## A target density of states near the Fermi level among crystals that contain gallium

Which of 12 crystals that contain gallium reaches a density of states near the Fermi level of 0.36 states/eV per atom, within 0.01 states/eV per atom? We answer by computing candidates in turn with PBE+D3 in GPAW 26.7.0. We used structures relaxed previously with PBEsol. The table below lists the known mean atomic mass of each candidate.

```
candidate    structure  mean atomic mass (u)
GaPb              C2/m                138.46
GaAgTeSe          P3m1                 96.04
Ga4Sn3Pb         I-42m                105.28
GaInSbN           P3m1                 80.08
Ga2InSb2As       I-4m2                 95.45
AlGaCu6           Pmm2                 59.75
GaInSbAs          P3m1                 95.31
GaBSb2            P3m1                 81.01
Ga2CO             P3m1                 41.86
GaIn2Sb2N        I-4m2                 92.81
Ga2In2Te3Se       Pmm2                103.86
LaGaAs           I-4m2                 94.52
```

Among crystals that contain gallium, those with a higher mean atomic mass mostly have a higher density of states near the Fermi level, according to earlier results. The search uses this trend.

1. Our first candidate, GaInSbN, yields 0.21 states/eV per atom.
2. This falls short of the target. The next candidate has a higher mean atomic mass. We choose Ga4Sn3Pb, with 105.28 u, which yields 0.49 states/eV per atom.
3. A linear estimate from the last two results suggests a mean atomic mass near 93.58 u. The closest remaining candidate is GaIn2Sb2N, with 92.81 u. Its result is 0.34 states/eV per atom.
4. Fitting a straight line to the last two results gives a mean atomic mass of about 94.47 u. Of the candidates left, LaGaAs lies closest with 94.52 u. The calculation returns 0.29 states/eV per atom.
5. LaGaAs does not follow the trend. Its result moves away from the target, so the mean atomic mass is not the sole guide. The search goes on. Since the value is below the target, we try Ga2In2Te3Se, with a higher mean atomic mass of 103.86 u. This gives 0.40 states/eV per atom.
6. We draw a straight line through the last two results. It places the target near a mean atomic mass of 100.46 u. The nearest remaining candidate, GaAgTeSe at 96.04 u, gives 0.36 states/eV per atom.

This crystal is therefore the one sought, and the search ends.